Au (fcc): uniaxial strain along z needed for a given volume per atom

Target: volume per atom of 17.45 Å³ for Au (fcc), within 0.04 Å³. Setting to vary: uniaxial strain along z. Calculations with PBE in the unnamed code. We can compute at -3, -2.5, -2, -1.5, -0.5, 0, +1.5, +2, +2.5 and +3 % and at no other settings.

At 0 % the value is 17.97 Å³.

Value too high at this point. Stretching a crystal usually gives it more volume, so we try -2.5 % next. The run gives 17.52 Å³.

By a straight line through the last two points, the target lies at about -2.89 %. The run at -3 %, the closest setting available, gives 17.43 Å³.

The result is within the tolerance. The search is finished after three runs.